Using UPET with PET-OMAD-S+D3(BJ), we go through 11 crystals that contain phosphorus, one at a time, to find a maximum zone-centre phonon frequency without LO shift of 426 cm⁻¹ within 6 cm⁻¹. Here is the bulk modulus of each candidate, as found in earlier calculations.

```
candidate   structure  bulk modulus (GPa)
Al2AsP           P3m1               82.93
Ga5As2P3         Imm2               78.13
In3SbAsP         Imm2               56.60
Zn2PCl           P3m1               45.69
In4SbAs2P       P-42m               57.13
Al2AsP            R3m               79.77
AlInBiP            Pm               56.19
Al4AsP3          Amm2               83.17
Ga5SbAs2P2         Cm               71.30
AlGaInP3         P3m1               78.91
Al5AsP4           I-4               84.11
```

We let earlier results for crystals that contain phosphorus guide the choice. In those, the ones with a higher bulk modulus mostly have a higher maximum zone-centre phonon frequency without LO shift.

Our first calculation is for Al4AsP3, and it gives a maximum zone-centre phonon frequency without LO shift of 437 cm⁻¹. Too high. We move to Al2AsP (R3m), whose bulk modulus is lower at 79.77 GPa, and get 427 cm⁻¹. That lies close enough to 426 cm⁻¹, so this is the crystal the search was meant to find.